# Finding a target ionisation energy among films with (001) faces

Which of 9 films with (001) faces has an ionisation energy of 5.635 eV, within 0.100 eV? The ionisation energy is calculated for one candidate at a time, with PBEsol in SIESTA. Structure relaxation was done separately, with PBE.

From earlier calculations, we already have the band gap for each candidate:

\begin{tabular}{lrrr}
\hline
candidate & crystal structure & film & band gap (eV) \\
\hline
NaSb(001) & P2\_1/c & 5.6 Å & 1.20 \\
Al4GeO8(001) & C2/m & 22.9 Å & 1.78 \\
CaWO4(001) & I4\_1/a & 11.5 Å & 3.82 \\
MgWO4(001) & P2/c & 7.5 Å & 2.71 \\
Ag2Se(001) & P2\_12\_12\_1 & 7.7 Å & 0.52 \\
SrS(001) & – & 12 Å, Sr at the surface & 2.54 \\
SrPbS2(001) & – & 12 Å, Pb at the surface & 1.41 \\
MgSiO3(001) & Pnma & 9.7 Å & 3.30 \\
Ge(001) & P4\_32\_12 & 3.6 Å, H-capped & 2.81 \\
\hline
\end{tabular}

A rule from earlier results applies to films with (001) faces. Those with a larger band gap mostly have a higher ionisation energy. So the band gap guides the choice.

Candidate one is NaSb(001). Its calculated ionisation energy is 3.395 eV. Below target, so the search turns to a larger band gap. Ge(001) has 2.81 eV and gives 5.663 eV. That is close enough to 5.635 eV. The search ends after two runs.